**Finding the biaxial strain in the (0001) plane at which Al4C3 (R-3m) reaches a wanted mean nearest-neighbour distance**

We look for the biaxial strain in the (0001) plane at which Al4C3 (R-3m) has a mean nearest-neighbour distance of 1.957 Å (to within 0.001 Å), using PBEsol in Quantum ESPRESSO. Runs can be performed at -1, -0.5, 0, +0.5 and +1 %, but not at any intermediate setting.

Our first run is at 0 % and gives 1.965 Å.

Given that stretching a crystal usually moves its atoms apart, we step from a result that is too high to -1 %. There we find 1.958 Å.

This matches the target of 1.957 Å within the tolerance, so the search ends.